**Effect of biaxial strain in the (110) plane on the in-plane stress of LaRu2P2 (I4/mmm)**

The biaxial strain in the (110) plane at which LaRu2P2 (I4/mmm) attains an in-plane stress of 2.253 GPa, within 0.300 GPa, is sought through calculations with CHGNet 0.3.0 in the chgnet package. The computed data cover only the settings -2.4, -1.2, +1.2 and +2.4 %.

At -1.2 % the result is -1.609 GPa. With the current value too low, the search moves to +2.4 %, because more stretching needs more tensile stress. This setting gives 2.401 GPa. As this lies within the tolerance, no further runs are needed. The search took two runs.